# Screening crystals that contain magnesium by entropy at 298 K

The question here is which of 12 crystals that contain magnesium has an entropy at 298 K of 28.7 J/(K·mol of atoms), within 0.4 J/(K·mol of atoms). We calculate the entropy at 298 K one candidate at a time, with PBEsol in VASP 6.6.1.

The following table gives the mean atomic mass of each candidate, known before the search starts.

| candidate | structure | mean atomic mass (u) |
|---|---|---|
| MgAgSn | half-Heusler | 84 |
| Mg8Si3Pb | Pm-3m | 40 |
| Mg3ZnSe4 | P-43m | 57 |
| Mg2HgS3 | P3m1 | 58 |
| MgGeP2 | I-42d | 40 |
| MgSiSe3 | R-3 | 58 |
| MgHg2Te3 | I-4m2 | 135 |
| Mg2AgAu | P4/mmm | 88 |
| NaMg5 | P-62m | 24 |
| Mg4TeSe3 | P-43m | 58 |
| MgZn2TeSe2 | P3m1 | 73 |
| BaSrMg4Sb4 | C2/m | 81 |

For crystals that contain magnesium, earlier calculations suggest that mean atomic mass and entropy at 298 K tend to rise together. The choice of the next candidate follows this trend. First up is MgHg2Te3. The calculation gives an entropy at 298 K of 48.6 J/(K·mol of atoms). That is too high, so we move to a crystal with a lower mean atomic mass: Mg8Si3Pb, at 40 u. It gives 28.7 J/(K·mol of atoms). The result lies within the tolerance, which makes this crystal the answer.